The question is which strain along [111] under uniaxial stress brings the volume per atom of Na2WO4 (spinel) to 13.27 Å³, within 0.01 Å³. Each run uses PBEsol in the unnamed plane-wave code. Available settings for runs: -4.5, -3, -1.5 and 0 %, and none in between.

At -1.5 %, the result is 13.42 Å³. The current value is too high. As stretching a crystal usually gives it more volume, the search steps to -4.5 % and obtains 13.26 Å³. That meets the target of 13.27 Å³ within tolerance. The search stops here, after two runs. Interpolating between runs puts exactly 13.27 Å³ at about -4.31 %.